The biaxial strain in the (001) plane is sought at which Si (Cmcm) has a mean nearest-neighbour distance of 2.318 Å within 0.002 Å. Each run is a SCC-DFTB calculation in DFTB+ 25.1. The accessible settings are limited to -2.25, -1.5, -0.75 and 0 %.

The search begins at 0 %, giving 2.351 Å. So far the value is too high, and stretching a crystal usually moves its atoms apart. This points to −1.5 %, which gives 2.329 Å.

A straight line through the last two runs reaches the target at about −2.25 %. The nearest available setting, −2.25 %, gives 2.317 Å. The result is within the tolerance, so the search stops here, after three runs.